We have been determining, by calculation with PBEsol in VASP, which share of Hf replaced by Nb gives HfB2 (P6/mmm) an elastic constant C12 of 107 GPa to within 3 GPa. Only the settings 0, 25, 75 and 100 % were available for runs, and no values between them have been computed.

The search opened with a run at 25 %, which gave 81 GPa. That was lower than wanted, but one run could not show which way to go, so we probed at 0 % as well and found 65 GPa. A straight line through the last two runs reaches the target at about 66 %. The nearest available setting is 75 %, and the run there gave 108 GPa. Since this is within the tolerance, the search was complete.